## Which biaxial strain in the (001) plane gives ZnSe (zinc blende) the mean nearest-neighbour distance I want

I wanted the biaxial strain in the (001) plane at which ZnSe (zinc blende) has a mean nearest-neighbour distance of 2.428 Å, to within 0.001 Å. To find it, I ran PBEsol in Quantum ESPRESSO 7.5. The only settings available for runs are -2.4, -1.6, -0.8 and 0 %.

Starting at 0 %, I get 2.438 Å. The result so far is too high. Since stretching a crystal usually moves its atoms apart, I moved to −1.6 %, which gives 2.428 Å. This lies within the tolerance, which ends the search after two runs.